# Pressure as a control on the linear thermal expansion coefficient at 300 K of Si (diamond)

This section traces a search for the pressure at which the linear thermal expansion coefficient at 300 K of Si (diamond) equals 1.39 ×10⁻⁶/K, within 0.20 ×10⁻⁶/K, based on PET-OMAD-S calculations performed in UPET. Calculations are available only at the following settings: 0, 2, 4, 6 and 8 GPa.

The first run, at 0 GPa, gives 1.89 ×10⁻⁶/K. Starting from an end setting, the search obtained a value above the target, so only settings on the opposite side remain under consideration. Of these, 4 GPa is taken next and gives 0.68 ×10⁻⁶/K. A linear estimate from the last two results places the target near 1.7 GPa. We therefore run at 2 GPa, the closest available setting, and obtain 1.42 ×10⁻⁶/K. This meets the target of 1.39 ×10⁻⁶/K within the tolerance, which concludes the search after three runs.

The table below lists every run described above, in the order in which it was carried out.

\begin{tabular}{lr}
\hline
pressure (GPa) & linear thermal expansion at 300 K (×10⁻⁶/K) \\
\hline
0 & 1.89 \\
4 & 0.68 \\
2 & 1.42 \\
\hline
\end{tabular}